Using VASP and PBEsol, we sought the pressure at which the volume per atom of BaZrAl2O6 (R32) comes to 10.406 Å³, with a tolerance of 0.030 Å³. We can run at 0, 3, 6 and 12 GPa and at no other setting.

The first run, at 0 GPa, gives 10.743 Å³.

The current value is too high. Pressure lowers the volume per atom, so 3 GPa is the next choice, and it gives 10.567 Å³.

A straight line through the last two runs reaches the target near 5.7 GPa. The nearest available setting, 6 GPa, gives 10.405 Å³.

That matches 10.406 Å³ within tolerance, so the search stops here, after three runs.

The runs described above, in sequence:

| pressure (GPa) | volume per atom (Å³) |
|---|---|
| 0 | 10.743 |
| 3 | 10.567 |
| 6 | 10.405 |